The aim is to find the biaxial strain in the (001) plane at which the mean nearest-neighbour distance of FeHSe2 (Pnnm) reaches 1.8738 Å, within 0.0020 Å. This is determined by calculations with PET-OMat-S in UPET. Runs can be performed at -2, -1, 0, +1 and +2 %, and at no other setting.

A first calculation at 0 % gives 1.8827 Å.

It is known that stretching a crystal usually moves its atoms apart. As the value was too high, the search moved to -2 %, and the result was 1.8682 Å.

A linear estimate based on the last two runs points to about -1.2 %, and the nearest available setting, -1 %, yields 1.8773 Å.

The search ends without a match. The settings -2 % and -1 % are adjacent, and their results bracket the target of 1.8738 Å, yet both fall outside the tolerance. The closest result, 1.8773 Å, belongs to -1 %. A straight line between the two results meets the target at approximately -1.4 %.